### Finding a crystal with a set surface energy among films that contain sodium

Our task is to find, among 14 films that contain sodium, a crystal whose surface energy is 0.669 J/m², within 0.040 J/m². Each candidate is calculated in turn with PBE, using the unnamed plane-wave code.

Earlier calculations have already provided the mean nearest-neighbour distance for all candidates. They are collected in the following table.

\begin{tabular}{lrrr}
\hline
candidate & crystal structure & film & mean nearest-neighbour distance (Å) \\
\hline
Na6BiSb(11-20) & P-6m2 & 13.6 Å & 3.12 \\
Na4MgTe2Cl2(100) & I4/mmm & 5.9 Å & 2.77 \\
Na2CoRuO4(010) & C2/m & 7.6 Å & 2.04 \\
Na2Au2GePb(010) & Cm & 6.9 Å & 2.78 \\
Na2LiRh3O6(010) & C2/m & 14.1 Å & 2.10 \\
Na2CdPb(110) & F-43m & 5.3 Å & 3.11 \\
Na3ScCl6(010) & P2\_1/c & 14.4 Å & 2.56 \\
NaLaNi2O4(010) & Amm2 & 7.3 Å & 1.97 \\
NaGe2N3(110) & Cmc2\_1 & 10.1 Å & 1.91 \\
Na2FeCoF6(110) & C2/m & 8.9 Å & 2.04 \\
Na3WMo2O6(100) & C2/m & 10.1 Å & 2.08 \\
Na2CoSnO4(010) & C2/m & 7.9 Å & 2.07 \\
Na2Au(100) & I4/mcm & 7.4 Å & 2.94 \\
Na2CdSi(110) & F-43m & 9.9 Å & 2.85 \\
\hline
\end{tabular}

A useful guide comes from earlier results for films that contain sodium. Those with a larger mean nearest-neighbour distance mostly have a lower surface energy, so we pick candidates with this in mind.

We begin with Na2FeCoF6(110), for which the calculation gives 0.467 J/m².

This is too low, so we turn to a crystal with a smaller mean nearest-neighbour distance: NaGe2N3(110), whose mean nearest-neighbour distance is 1.91 Å. It gives 1.041 J/m².

By a straight-line estimate, we want a mean nearest-neighbour distance of about 1.99 Å. The remaining candidate closest to this is NaLaNi2O4(010), at 1.97 Å, and it gives 0.690 J/m².

This crystal meets the requirement, which completes the search.